Target: a mean nearest-neighbour distance of 2.2208 Å for Hf8C3N3 (C2/m), within 0.0010 Å, to be reached by adjusting the biaxial strain in the (001) plane. Runs use PET-OMAD-S in UPET 0.3.1. We can run at -2, -1, 0, +1 and +2 %, nothing in between.

At 0 % the result is 2.2289 Å. Next run: −2 %, chosen because the value is too high and stretching a crystal usually moves its atoms apart. It gives 2.2097 Å. Following a straight line through the last two runs, about −0.8 % should hit the target. At −1 %, the nearest setting available, the result is 2.2207 Å. The search ends with this run, as the result lies within the tolerance.